At what biaxial strain in the (0001) plane does the density of Bi8Te9 (R-3m) reach 7.828 g/cm³, within 0.005 g/cm³? This is determined by calculations with PET-MAD-S 1.6+D3(BJ) in UPET 0.3.1. Runs can be carried out at the following settings only: 0, +0.75, +1.5 and +2.25 %.

The initial run at 0 % gives a value of 7.899 g/cm³. The value obtained is too high. Physically, stretching a crystal usually lowers its density. The search accordingly proceeds to +1.5 %, with a result of 7.827 g/cm³. This is within the tolerance, and the search ends here. An interpolation between the runs places the exact target of 7.828 g/cm³ at about +1.479 %.